The question is at which pressure the volume per atom of CoPdPtSi3 (P4mm) reaches 12.288 Å³, within 0.050 Å³. Calculations with r2SCAN in VASP answer it. The only settings that can be computed are 0, 5, 10, 15 and 20 GPa.

The first setting tried is 20 GPa. The calculation gives 11.853 Å³.
The current value is too low. From physics, pressure lowers the volume per atom. The search therefore moves to 15 GPa. This run gives 12.063 Å³.
A linear estimate from the last two runs puts the target near 9.6 GPa. The closest setting that can be used is 10 GPa. The run there gives 12.297 Å³.
The search is complete. At 10 GPa the result is 12.297 Å³, close enough to 12.288 Å³.